A search among crystals of space group Cm for a given band gap

The task is to identify which of 9 crystals of space group Cm has a band gap within 0.100 eV of 3.383 eV, calculating the band gap with r2SCAN in VASP for one candidate at a time. All calculations used structures relaxed beforehand with PBEsol.

Known values of mean atomic mass for all candidates:

```
candidate      mean atomic mass (u)
TaVCdO6                       48.92
In4Ag6AuPd                   117.49
AlInB4N6                      22.42
Ba3SrCu4O8                    55.11
RbKSe3                        72.30
Mg2ZnCdS4                     44.33
CdHg3Te4                     153.07
Co4Ni2PtIrSi8                 60.32
Li4SiGeO6                     18.71
```

Within crystals of space group Cm, earlier results link a higher mean atomic mass to a smaller band gap in most cases. Candidates are chosen with this in mind.

We start with RbKSe3: 0.893 eV. That is too low, so a crystal with a lower mean atomic mass comes next: Li4SiGeO6, with a mean atomic mass of 18.71 u. It gives 4.903 eV. Joining the last two results by a straight line gives a mean atomic mass of roughly 39.02 u. Among those left, Mg2ZnCdS4 is nearest at 44.33 u. It yields 2.744 eV. Too low. Next is AlInB4N6, whose mean atomic mass is lower at 22.42 u. Result: 3.416 eV. With this result the crystal in question is found, after four runs.